This search looks for the strain along [100] under uniaxial stress that gives Mg2SiGeN4 (Pc) a band gap of 3.392 eV. The tolerance is 0.004 eV. Each run uses PBEsol in GPAW. The search is limited to -1.6, -0.8, 0, +0.8 and +1.6 %. Runs cannot be made at any other setting.

At 0 %, the first calculation gives 3.364 eV. Too low so far. To find the direction, the next run is at +0.8 %. The result is 3.340 eV. A linear estimate from the last two runs points to about −0.93 %. The closest setting that can be used is −0.8 %. The result there is 3.382 eV. The last step closed part of the gap. Going further, to −1.6 %, gives 3.394 eV. This is within the tolerance. The search ends.